**Which thickness of a film with (11-20) faces gives ThLuAl6 (P-6m2) the density of states near the Fermi level we want?**

Using PBEsol in the unnamed plane-wave code, we search for the thickness of a film with (11-20) faces at which the density of states near the Fermi level of ThLuAl6 (P-6m2) equals 0.807 states/eV per atom within 0.020 states/eV per atom. The settings you can choose from are 6.3, 9.4, 12.6 and 15.7 Å, and nothing in between can be run.

At 15.7 Å, the first calculation gives 0.470 states/eV per atom. Our first run sat at the end of the range of settings, and its value came out too low. Only settings on one side remain, so we try 9.4 Å next, which gives 0.534 states/eV per atom.

This is an improvement, but not yet enough, so we continue to 6.3 Å and get 0.799 states/eV per atom. The result is within the tolerance, and the search is finished after three runs.